Among 15 crystals of space group P1, one with a band gap of 2.54 eV, within 0.20 eV, is to be found. Candidates are calculated one at a time with PBE in CP2K. The mean atomic mass of each candidate is already known and is listed below.

| candidate | mean atomic mass (u) |
|---|---|
| Sn4S3O5 | 54.3 |
| Si2As3PO14 | 26.8 |
| ZrHfTi2N4O2 | 45.3 |
| ScInSiGeO7 | 33.9 |
| Li2In2SiGe3O12 | 34.1 |
| NaLi7HfO6 | 23.1 |
| Zr3HfO8 | 48.3 |
| Li2Al2SiGe3O12 | 25.3 |
| HfSnSe2S2 | 86.5 |
| Li2Ga2SiGe3O12 | 29.6 |
| SiO2 | 20.0 |
| Si5Ge3 | 44.8 |
| ZrTiSi2N4O2 | 28.3 |
| Hf2TiGeO8 | 50.5 |
| ZrHfNbNiSi4 | 66.7 |

Among crystals of space group P1, a higher mean atomic mass has mostly gone with a smaller band gap in earlier results. The choice is guided by this. First candidate: ScInSiGeO7. Result: 3.10 eV. To bring the result down, Si5Ge3 is calculated next, with a higher mean atomic mass of 44.8 u. It gives 0.00 eV. Linear estimate: a mean atomic mass of about 35.9 u. Nearest remaining candidate: Li2In2SiGe3O12, at 34.1 u. Result: 2.62 eV. The search is complete after three runs: Li2In2SiGe3O12 gives 2.62 eV.